**Search among films with (10-11) faces by surface energy**

A surface energy of 0.60 J/m², within 0.07 J/m², is the target for a search among 14 films with (10-11) faces. Each candidate is calculated in turn with PBEsol in GPAW. Listed below is the mean nearest-neighbour distance of every candidate, as known from earlier calculations.

<table>
<tr><th>candidate</th><th>crystal structure</th><th>film</th><th>mean nearest-neighbour distance (Å)</th></tr>
<tr><td>Te(10-11)</td><td>P3_121</td><td>11.6 Å</td><td>2.7979</td></tr>
<tr><td>Ta2NbC3(10-11)</td><td>P-62m</td><td>7.5 Å</td><td>2.0591</td></tr>
<tr><td>Y2C(10-11)</td><td>R-3m</td><td>6.1 Å</td><td>2.3220</td></tr>
<tr><td>As3P(10-11)</td><td>R-3m</td><td>5.4 Å</td><td>2.3692</td></tr>
<tr><td>SiC2(10-11)</td><td>P-3m1</td><td>11.9 Å</td><td>1.6188</td></tr>
<tr><td>Al(10-11)</td><td>R-3m</td><td>17.5 Å</td><td>2.5989</td></tr>
<tr><td>LaCu2(10-11)</td><td>P6/mmm</td><td>10.5 Å</td><td>2.6076</td></tr>
<tr><td>Lu2O3(10-11)</td><td>P-3m1</td><td>8.1 Å</td><td>2.1880</td></tr>
<tr><td>Li3Ga2(10-11)</td><td>R-3m</td><td>10.9 Å</td><td>2.6626</td></tr>
<tr><td>AlB2(10-11)</td><td>P6/mmm</td><td>14.2 Å</td><td>1.9105</td></tr>
<tr><td>Al2S3(10-11)</td><td>R-3c</td><td>5.0 Å</td><td>2.2440</td></tr>
<tr><td>Ba2P(10-11)</td><td>R-3m</td><td>3.9 Å</td><td>3.0245</td></tr>
<tr><td>BaGe3(10-11)</td><td>P6_3/mmc</td><td>11.5 Å</td><td>2.8008</td></tr>
<tr><td>PtTe(10-11)</td><td>R-3m</td><td>6.8 Å</td><td>2.5859</td></tr>
</table>

For films with (10-11) faces, earlier results indicate that the surface energy is mostly lower where the mean nearest-neighbour distance is larger. Candidates are chosen accordingly. A value of 0.82 J/m² is calculated for the first candidate, Li3Ga2(10-11). With the result too high, BaGe3(10-11) is calculated next, as its mean nearest-neighbour distance of 2.8008 Å is larger. The value obtained is 0.49 J/m². From a straight line through the two most recent points, a mean nearest-neighbour distance of about 2.7547 Å is expected to meet the target. Among those left, Te(10-11) (2.7979 Å) is nearest, and its result is 0.60 J/m². The target of 0.60 J/m² is met, so this is the crystal that was looked for.